### Hf2Se3S (P3m1): biaxial strain in the (0001) plane needed for a given mean nearest-neighbour distance

Target: a mean nearest-neighbour distance of 2.630 Å (within 0.001 Å) for Hf2Se3S (P3m1). The biaxial strain in the (0001) plane is varied and each setting is calculated with PBE+D3(BJ) in VASP. Calculations are available only at -2, -1, 0, +1 and +2 %.

Starting at -2 %, the run gives 2.608 Å. So far the value is too low. It is known that stretching a crystal usually moves its atoms apart. Accordingly -1 % is tried next and yields 2.615 Å.

A straight line through the last two runs reaches the target at about +1.1 %. The nearest available setting, +1 %, gives 2.630 Å. With this run the target of 2.630 Å is reached within the tolerance, after three runs in all.